The question here is at which biaxial strain in the (001) plane the minimum direct gap of HfGeO4 (P-42_1m) reaches 2.525 eV, within 0.020 eV. We answer it with revTPSS calculations in VASP. Runs can be done at -1.2, 0, +1.2 and +2.4 %, but not at any setting in between or beyond.

Our starting point is +2.4 %, which gives 2.236 eV. Starting at one end of the range gave a value below what we want. From here the search can only go one way, so we try +1.2 %. The result is 2.354 eV. A linear estimate from the last two runs points to about -0.5 %. We use 0 %, the nearest setting we can run, and obtain 2.477 eV. We are getting closer but are not there yet. A run further on, at -1.2 %, gives 2.597 eV. The search ends without a match. The neighbouring settings -1.2 % and 0 % give results on either side of 2.525 eV, and neither falls within the tolerance. Closest is 0 %, at 2.477 eV. Drawing a straight line between them puts the target at roughly -0.5 %.